Tuning the volume per atom of HfSi2 (Cmcm) through the pressure

At which pressure does the volume per atom of HfSi2 (Cmcm) reach 16.07 Å³, within 0.10 Å³? We answer this with a series of PBEsol calculations in the unnamed code. Only the settings -2, 0, 15 and 100 GPa were available for the calculations, and any answer must be drawn from them.

The search opens with a run at 0 GPa, which gives 15.87 Å³. The value so far was too low. Because pressure lowers the volume per atom, the next run used -2 GPa, which gave 16.11 Å³. The result falls within the tolerance, which ends the search after two runs. By interpolation between the runs, the setting for exactly 16.07 Å³ is about -1.67 GPa.